Sought: one of 13 crystals of three elements with a static permittivity of 40.27, within 1.00. Candidates are calculated one at a time with PBE in VASP 6.6.1.

Earlier calculations give the band gap for each candidate, as follows.

| candidate | structure | band gap (eV) |
|---|---|---|
| Na2SeO4 | Fddd | 3.326 |
| Hf3TiO8 | C2/m | 2.458 |
| CaHBr | P6_3/mmc | 3.275 |
| YAlO3 | P3m1 | 2.602 |
| GeSnO4 | I-4 | 2.696 |
| Sr2SeO | R-3m | 1.998 |
| ZnBeO2 | I-42d | 2.653 |
| NaNbO3 | R3c | 2.838 |
| ZrSiO4 | P321 | 4.659 |
| MgIn2O4 | spinel | 1.829 |
| PbAs2O6 | P-31m | 2.125 |
| AlInP2 | P-4m2 | 1.571 |
| BaSrF4 | R-3m | 6.485 |

Within crystals of three elements, earlier results show band gap and static permittivity mostly moving in opposite directions, a larger band gap with a lower static permittivity. This guides the search.

1. The first candidate is Hf3TiO8, with a static permittivity of 112.86.
2. The value lies above the target, so BaSrF4 is chosen for its larger band gap, 6.485 eV. It yields 8.44.
3. The value lies below the target, so ZrSiO4 is chosen for its smaller band gap, 4.659 eV. It yields 4.74.
4. Contrary to the rule of thumb, the result for ZrSiO4 moved away from the target, which shows that band gap is not all that counts. Since the value is below the target, the next choice is NaNbO3, whose band gap is smaller at 2.838 eV. The result is 39.79.

This meets the target within the tolerance, so the search ends here with this crystal.